Goal: find which of 11 sheets that contain oxygen has an ionisation energy of 4.696 eV, within 0.200 eV. Candidates are calculated one at a time with r2SCAN in VASP 6.6.1.

Known mean nearest-neighbour distance of the candidates, from earlier calculations:

```
candidate,form,mean nearest-neighbour distance (Å)
K2O,single layer,2.630
Tl2O,"parallel, Tl over Tl",2.540
FeClO,single layer,2.118
SbAsO4,single layer,1.745
SrO,single layer,2.471
PbO2,single layer,2.213
SbPO4,single layer,1.608
GeSnO4,single layer,1.955
HfSnO3,single layer,2.091
VBrO,single layer,2.155
ZnMoTeO6,single layer,1.851
```

Among sheets that contain oxygen, a larger mean nearest-neighbour distance has mostly gone with a lower ionisation energy in earlier results, and the choice follows this.

The first candidate is K2O, with an ionisation energy of 1.663 eV. Too low. We move to a smaller mean nearest-neighbour distance and take VBrO (2.155 Å), which gives 5.549 eV. A straight line through the last two results puts the target at a mean nearest-neighbour distance of about 2.259 Å. Of the remaining candidates, PbO2 comes nearest (2.213 Å) and gives 8.565 eV. The result for PbO2 moved away from the target, against the rule of thumb, so mean nearest-neighbour distance is not all that counts. The search continues. Since the value is too high, we pick Tl2O, whose mean nearest-neighbour distance is larger at 2.540 Å. The result is 4.834 eV. This crystal fits the target within tolerance, so the search stops here.